Among 12 crystals that contain indium, which has a minimum direct gap of 1.867 eV, within 0.200 eV? We calculate the minimum direct gap for one candidate after another with r2SCAN in the unnamed plane-wave code. From earlier calculations, the candidates have the following volume per atom:

```
candidate	volume per atom (Å³)
Al2GaInSbAs3 (P1)	25.725
Ga3InO6 (R3)	10.347
Al2GaInN4 (Pm)	11.795
Al3InO6 (R-3)	10.048
GaInBN3 (P3m1)	10.907
GaInCu2Se4 (I-4)	23.170
LuAlIn2O6 (R3)	11.676
La2ScInO6 (R-3)	13.677
NaLiIn2Se4 (C222_1)	29.683
In2Ge2O7 (C2/m)	12.973
HfTiInCuO6 (R3)	11.740
In2Ag2SeS3 (C2)	25.411
```

Earlier results for crystals that contain indium show that those with a larger volume per atom mostly have a smaller minimum direct gap. This guides the choice of the next candidate.

A first calculation, for In2Ge2O7, yields a minimum direct gap of 2.747 eV. This result is too high. A crystal with a larger volume per atom is tried next. That is La2ScInO6, with a volume per atom of 13.677 Å³. It gives 4.952 eV. The result for La2ScInO6 moved away from the target, against the rule of thumb. The volume per atom is therefore not the only factor. The search continues. Since the result is too high, the next candidate has a larger volume per atom. It is NaLiIn2Se4, whose volume per atom is 29.683 Å³. The calculation gives 1.971 eV. The condition is satisfied, and the search is complete after three runs.